Calculations with AM05 in SIESTA 5.4.2 are used to find the pressure at which the lattice parameter b of ZrHf3N2 (Amm2) comes to 7.3231 Å, within 0.0100 Å. The available runs cover 0, 5, 10, 15 and 20 GPa and nothing in between.

Starting from 0 GPa, the calculation gives 7.4839 Å. It is known that pressure usually shortens the lattice parameters. With the current value too high, the search moves to 10 GPa and obtains 7.3692 Å. A linear estimate from the last two results points to about 14.0 GPa. We run the nearest available setting, 15 GPa, and get 7.3198 Å. With the target reached within the tolerance, no further runs are needed. In total the search took three runs.